## Which biaxial strain in the (11-20) plane gives InBSb2 (P3m1) the wanted strain normal to the plane

For InBSb2 (P3m1), the biaxial strain in the (11-20) plane giving a strain normal to the plane of −1.54 % within 0.20 % is sought by calculation (MACE-MPA-0, MACE 0.3.16). Settings that can be run are limited to -1.6, -0.8, +0.8 and +1.6 %.

The first calculation, at −0.8 %, yields 0.99 %. Value too high at this point. Because a crystal that is stretched in a plane usually gets thinner across it, the correction points toward +0.8 %. Run at +0.8 %: −1.01 %.

The last two runs, joined by a straight line, put the target near +1.22 %. At +1.6 %, the nearest setting, the result is −2.14 %. Search ended without a match. The results for +0.8 % and +1.6 %, which are neighbouring settings, lie on either side of −1.54 %, both outside tolerance. +0.8 % is closest at −1.01 %. Interpolated setting for the target: about +1.18 %.